**Finding the biaxial strain in the (11-20) plane at which AlN (wurtzite) reaches a target minimum direct gap**

We want a minimum direct gap of 4.934 eV for AlN (wurtzite), within 0.007 eV. The setting to change is the biaxial strain in the (11-20) plane. All runs are r2SCAN calculations in the unnamed code. We can only run the calculation at -2.25, -1.5, -0.75 and 0 %. No other settings are available.

We begin with −2.25 % and obtain 5.024 eV.
We started at an extreme setting. The value there is too high. This leaves settings on one side only. Next comes −1.5 %, with a result of 4.986 eV.
By a straight line through the last two runs, the target lies near −0.47 %. The nearest setting is −0.75 %. It yields 4.937 eV.
This meets the target. The search is over after three runs.